### Search for a target minimum direct gap among crystals that contain germanium

Calculations with HSE06 in VASP 6.6.1, carried out for one candidate at a time, are used to find which of 9 crystals that contain germanium has a minimum direct gap of 5.640 eV within 0.100 eV. All structures had been relaxed with PBE prior to the calculations reported here.

The table below lists the candidates together with their known mean atomic mass.

| candidate | mean atomic mass (u) |
|---|---|
| SiGeO4 (I-4m2) | 27 |
| Ti3GeO8 (Cmmm) | 29 |
| SiGe (Pm) | 50 |
| Zr2HfGeO8 (Imm2) | 47 |
| GeSe2 (I-42d) | 77 |
| SiGe2 (Pmn2_1) | 58 |
| ZrTiGe2O6 (P4/mmm) | 38 |
| HfTi2GeO8 (Imm2) | 40 |
| Si3Ge2Sn (Imm2) | 58 |

Among crystals that contain germanium, a higher mean atomic mass has in earlier results mostly gone together with a smaller minimum direct gap, and the selection follows this relation.

Calculated first, HfTi2GeO8 has a minimum direct gap of 3.053 eV. As the result falls short of the target, the next candidate has a lower mean atomic mass. This is SiGeO4, at 27 u, which gives 5.706 eV. With its result inside the tolerance, this crystal is the one sought, and no further candidates are examined.